My aim was to find the biaxial strain in the (001) plane for which the volume per atom of V3B4 (Immm) comes to 8.12 Å³ with an accuracy of 0.02 Å³. I did this with PBEsol in VASP. My calculations are limited to the settings -1.6, -0.8, 0, +0.8 and +1.6 %.

For a starting point I chose 0 %. This gave 8.35 Å³.

The value so far was too high. Since stretching a crystal usually gives it more volume, I moved to -1.6 %, which gave 8.13 Å³. That is close enough to the target of 8.12 Å³, and the search ended after two runs.